Searching crystals of three elements for a target band gap

Target: a band gap of 1.9 eV, tolerance 0.2 eV, among 9 crystals of three elements. The calculations use HSE06@PBE in GPAW 26.7.0 and treat one candidate at a time. The crystal structures come from an earlier relaxation with PBE.

The mean atomic mass of each candidate, known beforehand, appears below.

```
candidate,mean atomic mass (u)
Y2Si2O7 (P2_1/c),31.5
Ga5AsP4 (Imm2),54.7
Al2InN3 (R3),35.1
Zn3As2O8 (C2/c),36.5
Ba2AgSi3 (Fddd),77.8
K2HCl (P4/mbm),28.7
CsRbF2 (R-3m),64.1
PbIBr (P4/nmm),138.0
ZrHfS4 (P4/nbm),66.3
```

For crystals of three elements, earlier results link a higher mean atomic mass to a smaller band gap in most cases. The search uses this to pick candidates. For Ba2AgSi3, the first candidate, the calculation gives 0.2 eV. Since the value is too low, we choose Ga5AsP4, whose mean atomic mass is lower at 54.7 u. Its result is 2.1 eV. This crystal meets the target of 1.9 eV. The search ends after two runs.